I searched for the shear strain between [100] and [010] at which the band gap of Sc2AlIn2N5 (Imm2) comes to 1.343 eV, with a tolerance of 0.010 eV, running PBE in VASP. I can only run the calculations at 0, +2.25, +4.5 and +6.75 %, so the answer has to come from one of those settings.

My first run was at 0 %, which gives 1.391 eV.

With the first run placed at one end of the range of settings and its result too high, all remaining candidates lie on a single side. Among them, +2.25 % comes next, and it gives 1.346 eV.

This is close enough to 1.343 eV, so no further runs were needed.